PBEsol calculations in VASP 6.6.1 are used to find the biaxial strain in the (001) plane at which the volume per atom of Ni3Sn4 (C2/m) equals 17.564 Å³ to within 0.010 Å³. Runs are available at -0.5, 0, +0.5 and +1 % and at no other settings.

The first run, at -0.5 %, gives 17.374 Å³. The value obtained so far is too low. Since stretching a crystal usually gives it more volume, the next run uses +0.5 %, which gives 17.569 Å³.

With this result inside the tolerance, we stop after two runs. An interpolation between the runs suggests that the value would be exactly 17.564 Å³ at about +0.474 %.